**Screening of crystals that contain tin for a chosen volume per atom**

Among 16 crystals that contain tin, one with a volume per atom of 26.863 Å³, within 0.500 Å³, was sought by calculating candidates in sequence with CP2K 2026.2 and PBE+D3(BJ). The mean atomic mass of each candidate is already known and is listed below.

| candidate | mean atomic mass (u) |
|---|---|
| CuSn2 (I4/mmm) | 100 |
| CuSn4 (Ccce) | 108 |
| BaCuSnO4 (I4mm) | 55 |
| SiSn3O8 (Cmmm) | 43 |
| AgAu2Sn (P-6m2) | 155 |
| InSn3 (I4/mmm) | 118 |
| SrSnS3 (Pnma) | 61 |
| LaSn2 (Cmce) | 125 |
| ZnSnN2 (P-6m2) | 53 |
| GeSn4C3 (P-43m) | 73 |
| SnSiO4 (C2) | 35 |
| BaSn2PbO6 (Pmm2) | 68 |
| GeSnPbC (R3m) | 103 |
| SnSe2 (CdI2 type) | 92 |
| SnS2 (I-42d) | 61 |
| GeSnSe2S2 (C2) | 69 |

In earlier results for crystals that contain tin, those with a higher mean atomic mass mostly had a larger volume per atom. I relied on this when choosing the next candidate. I began with CuSn4, which gave 24.041 Å³. With the result too low, a higher mean atomic mass was called for, and LaSn2 (125 u) came next, giving 29.449 Å³. From the last two results, a linear estimate pointed to a mean atomic mass of about 117 u. Among the remaining candidates, InSn3 was closest, with 118 u, and its result was 27.276 Å³. Its value matches the target of 26.863 Å³ within the tolerance, so this is the crystal I was looking for.